# Which strain along [110] under uniaxial stress brings Tl2CdSnTe4 (I-42m) to the set density

Goal: find the strain along [110] under uniaxial stress at which the density of Tl2CdSnTe4 (I-42m) reaches 6.936 g/cm³, within 0.006 g/cm³. Calculations with PBE in VASP 6.6.1 answer this. Calculations are available at -1.5, -0.75, 0, +0.75 and +1.5 % and at no other settings.

First run at +1.5 % gives 6.863 g/cm³. Next run: 0 %, chosen because the value is too low and stretching a crystal usually lowers its density. It gives 6.919 g/cm³.

A linear estimate from the last two runs points to about -0.46 %. The closest available setting, -0.75 %, gives 6.947 g/cm³. No available setting gives 6.936 g/cm³ within the tolerance. Between the neighbours -0.75 % and 0 % it would be reached at about -0.46 %, judging by a straight line through their results. Closest run: -0.75 %, 6.947 g/cm³.